# On the strain along [001] under uniaxial stress at which ZrSnPb2O6 (P4mm) attains a set minimum direct gap

At which strain along [001] under uniaxial stress does the minimum direct gap of ZrSnPb2O6 (P4mm) come to 2.468 eV, within 0.007 eV? Calculations with PBEsol, run in VASP, are used to answer this. No settings other than -3.6, -2.4, -1.2 and 0 % are available for runs.

At -2.4 %, the first result is 2.421 eV.

Too low. Since one run does not show which way to go, 0 % is tried next and gives 2.513 eV.

The last two runs, joined by a straight line, point to about -1.2 %. At -1.2 %, the nearest available, 2.466 eV is obtained.

This is close enough to the target. The search was completed in three runs.